Consider Si5GeN8 (Pm). Calculations with PBEsol in the unnamed plane-wave code are used to find the share of Si replaced by Sn at which its effective electron mass equals 0.30 mₑ, to within 0.02 mₑ. In this exercise the calculations can be carried out only at the settings 0, 40, 60 and 80 %, so the answer must be chosen from among these values.

A first calculation at 40 % yields 0.33 mₑ. Because the value is too high and one point fixes no direction, we take a second point at 60 %, where we find 0.24 mₑ. The search therefore ends without a setting that satisfies the tolerance. Between the neighbouring settings 40 % and 60 % the result passes through the target of 0.30 mₑ, but neither run lands close enough to it. The best we can offer is 40 %, with 0.33 mₑ. Interpolating linearly between the two results, we would expect to reach the target at about 47 %.